The aim was a lattice parameter a of 4.4795 Å for Ga (Cmce), within 0.0200 Å, by adjusting the pressure. All runs were r2SCAN calculations in the unnamed plane-wave code. We can run at 0, 5, 10 and 20 GPa, but not at anything in between or beyond those.

A first calculation at 20 GPa came out at 4.1482 Å. So far the value had come out too low. As pressure usually shortens the lattice parameters, the sensible next step was 10 GPa, and that run gave 4.2702 Å. That was the right direction but not far enough. Continuing to 5 GPa gave 4.3460 Å. Fitting a straight line to the last two runs points to about -3.8 GPa. The run at 0 GPa, as close to that as the settings allow, gave 4.4668 Å. That falls within the tolerance, so no further runs were needed.